For 12 crystals of space group R3m, the band gap is not yet known. The crystal that reaches 2.8 eV, within 0.1 eV, is located by calculating the candidates successively with PBEsol+D3(BJ) in SIESTA 5.4.2. The table below gives, for each candidate, the mean nearest-neighbour distance obtained in earlier calculations.

| candidate | mean nearest-neighbour distance (Å) |
|---|---|
| MgHg3Se2S2 | 2.5464 |
| Al5As2P3 | 2.3772 |
| In5As2P3 | 2.5552 |
| MgCd3Se2S2 | 2.5307 |
| GaHgSbS | 2.4488 |
| CdHg3S4 | 2.5224 |
| Mg3BeHg3Te7 | 2.7058 |
| GaAlN2 | 1.8991 |
| Zn2SeS | 2.3485 |
| AlHgAsSe | 2.4614 |
| Ga5As2P3 | 2.3665 |
| AlInP2 | 2.4010 |

Within crystals of space group R3m, earlier calculations show that a smaller band gap mostly accompanies a larger mean nearest-neighbour distance. Candidates are chosen with this in mind.

The first calculation concerns MgHg3Se2S2, and the result is 0.0 eV.

This is too low, so a crystal with a smaller mean nearest-neighbour distance is taken next: GaAlN2, whose mean nearest-neighbour distance is 1.8991 Å. It gives 2.8 eV.

Since this result is within the tolerance, the crystal in question is the one looked for.